From 13 point defects in crystals that contain selenium, a crystal with a change in volume per atom of -1.59 %, within 0.20 %, was sought. Each candidate was calculated individually with MACE-MPA-0+D3(BJ) in MACE 0.3.16.

For each candidate, the distance to the site's neighbours was already available from earlier calculations and is listed here.

| candidate | crystal structure | defect | mean distance to neighbours (Å) |
|---|---|---|---|
| InSe | P-6m2 | B-doped, cell of 32 atoms | 2.2218 |
| GaTlTeSe | P-6m2 | Sn-doped, cell of 32 atoms | 2.7771 |
| Sc2BiSbTe2Se4 | P1 | S-doped, cell of 30 atoms | 2.6759 |
| ZrSe2 | CdI2 type | 11.1% Lu, +0.75% biaxial strain in the (0001) plane | 2.7668 |
| Hg2TeSe | R3m | Al-doped, cell of 28 atoms | 2.4891 |
| ZnCdSeS | Pmm2 | P-doped, cell of 32 atoms | 2.3783 |
| Mo4Se7S | P3m1 | As-doped, cell of 36 atoms | 2.5395 |
| MgZnSe2 | R3m | Sb-doped, cell of 28 atoms | 2.8110 |
| W2Mo2Se5S3 | P3m1 | Cr-doped, cell of 36 atoms | 2.3856 |
| W4TeSe7 | Pm | 25% Bi | 2.9238 |
| GaSe | P-6m2 | I-doped, −0.75% biaxial strain in the (0001) plane, cell of 32 atoms | 2.7356 |
| Bi5SbTe5Se4 | P3m1 | 25% I | 3.2203 |
| WMoSeS3 | P3m1 | As-doped, cell of 24 atoms | 2.5465 |

Earlier results for point defects in crystals that contain selenium had shown a tendency for those with a larger distance to the site's neighbours to have a larger change in volume per atom as well, and the search made use of this. Starting with As-doped WMoSeS3, we obtained 0.24 %. Since the value exceeded the target, the next candidate had a smaller distance to the site's neighbours. This was P-doped ZnCdSeS (2.3783 Å), which gave 0.08 %. The next candidate, B-doped InSe, was chosen for its smaller distance to the site's neighbours of 2.2218 Å, because the previous value was too high. It gave -1.47 %. This matched the target of -1.59 % within the tolerance, so this crystal was the one being looked for.